The task is to find, among 15 crystals of two elements, a crystal with a density of 3.608 g/cm³, give or take 0.500 g/cm³. Calculations with optB88-vdW, carried out in Quantum ESPRESSO 7.5, are made for one candidate after another.

We already have the mean atomic mass for all candidates, and it is listed below.

\begin{tabular}{lr}
\hline
candidate & mean atomic mass (u) \\
\hline
ScN (rock salt) & 29.5 \\
HfW2 (cubic Laves) & 182.1 \\
MgPd (CsCl type) & 65.4 \\
ZrSe2 (CdI2 type) & 83.1 \\
WN (rock salt) & 98.9 \\
LiMg (CsCl type) & 15.6 \\
WSi2 (P6/mmm) & 80.0 \\
WN (NiAs type) & 98.9 \\
ZrN (rock salt) & 52.6 \\
Li3Bi (Fm-3m) & 57.4 \\
InN (rock salt) & 64.4 \\
HfS2 (CdI2 type) & 80.9 \\
TaN (rock salt) & 97.5 \\
MgAg (CsCl type) & 66.1 \\
WN (WC type) & 98.9 \\
\hline
\end{tabular}

For crystals of two elements, earlier results suggest that the mean atomic mass and the density tend to rise together: a higher mean atomic mass mostly comes with a higher density. This guides the choice of candidates. Taking WN (rock salt) first, we obtain 15.843 g/cm³. Because the last value is too high, the next candidate should have a lower mean atomic mass. LiMg, at 15.6 u, is chosen and yields 1.285 g/cm³. The linear estimate based on the two most recent results is a mean atomic mass of about 28.9 u. ScN comes closest among the remaining crystals, at 29.5 u, and gives 4.293 g/cm³. At this point the search comes to an end without finding the crystal it was after. Both the guiding rule and the earlier results indicate a mean atomic mass between 15.6 u and 29.5 u, but among the candidates not yet tried there is none whose mean atomic mass lies between these bounds. The closest of the computed values was that of ScN, namely 4.293 g/cm³.